The task is to find, among 14 films that contain tellurium, one whose work function equals 4.50 eV within 0.07 eV. Calculations with PBEsol in VASP are done one candidate at a time. The table below gives the mean nearest-neighbour distance of each candidate, taken from earlier calculations.

\begin{tabular}{lrrr}
\hline
candidate & crystal structure & film & mean nearest-neighbour distance (Å) \\
\hline
Ag2Te(001) & P2\_1/c & 15.2 Å & 2.7703 \\
NiSnTe2(001) & – & 13 Å, Ni at the surface & 2.6502 \\
Eu2TeS(110) & P4/mmm & 9.1 Å & 2.9359 \\
SbTe(10-10) & P-3m1 & 12.4 Å & 2.8952 \\
Sb2Te3(100) & Immm & 4.3 Å & 2.7888 \\
PtTeSe(010) & P2\_1/m & 9.8 Å & 2.4999 \\
FeTe2(001) & Pnnm & 9.6 Å & 2.4474 \\
PdPtTe4(001) & P2\_1/c & 10.0 Å & 2.6789 \\
NiTeSe(11-20) & P3m1 & 9.3 Å & 2.3638 \\
InTe(100) & C2/m & 11.5 Å & 2.9462 \\
In3TeSeS(11-20) & P3m1 & 8.3 Å & 2.7358 \\
Bi4Te2Se(11-20) & R-3m & 8.8 Å & 2.9072 \\
CeTe(001) & – & 12 Å, Te at the surface & 3.0868 \\
Sn4PbTe4Se(100) & I4/mmm & 6.6 Å & 2.9584 \\
\hline
\end{tabular}

Earlier results for films that contain tellurium show a pattern. Those with a larger mean nearest-neighbour distance mostly have a smaller work function. This guides the choice of candidates.

First, Ag2Te(001) is calculated. Its work function is 4.21 eV. This is too low. The next candidate should have a smaller mean nearest-neighbour distance. We take NiSnTe2(001), with a mean nearest-neighbour distance of 2.6502 Å. It gives 4.63 eV. Drawing a straight line through the last two points, we expect the target at a mean nearest-neighbour distance of roughly 2.6874 Å. We take PdPtTe4(001) (2.6789 Å), the nearest remaining. The result is 4.52 eV. With this result the target is met. The search ends here.